Calculations with PET-OMat-S, performed in UPET, were used to establish at which share of Ni replaced by Co the volume per atom of Ni2P (P-62m) came to 11.11 Å³ within a tolerance of 0.02 Å³. Only the settings 0, 33.3, 50, 83.3 and 100 % were accessible to the calculations.

The initial setting was 33.3 %, for which 10.88 Å³ was obtained. This was lower than the target. A single result did not show in which direction to move, so the calculation was repeated at 83.3 %, which gave 10.74 Å³. The direction of the last step was wrong. A run on the other side, at 0 %, gave 11.11 Å³. This met the target of 11.11 Å³ within the tolerance, and no further runs were made.